**Finding the biaxial strain in the (0001) plane that gives BN (P6_3/mmc) a chosen band gap**

We want to find the biaxial strain in the (0001) plane at which BN (P6_3/mmc) has a band gap of 3.362 eV, give or take 0.008 eV. The runs use LDA in VASP. The choice is limited to -1, -0.5, 0, +0.5 and +1 %. Runs at other settings are not possible.

We start at +1 % and obtain 3.262 eV.

Since the first run, at the very edge of the range, fell short of the target, the search could only move one way. The run at +0.5 % followed and returned 3.302 eV.

We need to go further in the same direction, and −0.5 % gives 3.381 eV.

The target lies between the results at −0.5 % and +0.5 %, so we try 0 %, which lies between them. It gives 3.341 eV.

Between the neighbouring settings −0.5 % and 0 % the result crosses the target of 3.362 eV, but neither run is within the tolerance. We therefore report the closer one, −0.5 %, with 3.381 eV. A straight line through the two results suggests the target lies at about −0.26 %.